We look among 11 crystals that contain indium for one with a band gap of 3.01 eV, within 0.10 eV. The band gap is calculated for one candidate at a time, with PBE0+D3(BJ) in the unnamed code. Before these calculations, all structures had been relaxed with PBE. For each candidate, the known mean atomic mass is given below.

```
candidate         mean atomic mass (u)
In3Sb2As (P3m1)                    110
InCuSe2 (I-42d)                     84
In2O3 (C2/m)                        56
Ga3InSb4 (R3m)                     101
Zn2Al3InO8 (Cm)                     32
KInSe2 (I-42d)                      78
Y2ScInN4 (I-4m2)                    49
Sc2Ga3InN6 (Cm)                     41
Ga3InAs4 (R3m)                      78
In3AsP2 (P3m1)                      80
LiInSe2 (I-42d)                     70
```

In earlier results for crystals that contain indium, a smaller band gap mostly comes with a higher mean atomic mass. Candidates are chosen with this in mind.

1. We start with KInSe2. It gives 2.88 eV.
2. Since this is too low, a crystal with a lower mean atomic mass is taken next: LiInSe2, with a mean atomic mass of 70 u, which gives 3.10 eV.

It meets the target within the tolerance. The search ends after two runs.